The task is to find which of 8 crystals of three elements has a band gap of 0.233 eV, within 0.050 eV. For this, the band gap of one candidate after another is calculated with GFN1-xTB, using tblite. Before these calculations, the crystal structures had been relaxed with PBE.

The table below gives the known mean atomic mass of all candidates.

<table>
<tr><th>candidate</th><th>mean atomic mass (u)</th></tr>
<tr><td>ZrSi6C7 (R3m)</td><td>25</td></tr>
<tr><td>TaSi4C5 (R3m)</td><td>35</td></tr>
<tr><td>Si6GeC7 (I-4m2)</td><td>23</td></tr>
<tr><td>Si4Ge5Sn (R3m)</td><td>59</td></tr>
<tr><td>ZrSi4C5 (R3m)</td><td>26</td></tr>
<tr><td>Si10GeSn (Cm)</td><td>39</td></tr>
<tr><td>Si2Ge7Sn (R3m)</td><td>68</td></tr>
<tr><td>Si7PbC8 (P3m1)</td><td>31</td></tr>
</table>

Earlier results for crystals of three elements show that those with a higher mean atomic mass mostly have a smaller band gap. This is used to guide the choice of the next candidate. The calculation is first made for Si4Ge5Sn, giving 0.000 eV. This result is too low, so a crystal with a lower mean atomic mass is chosen next: Si10GeSn, whose mean atomic mass is 39 u. It gives 0.243 eV. The crystal that was sought has thus been found.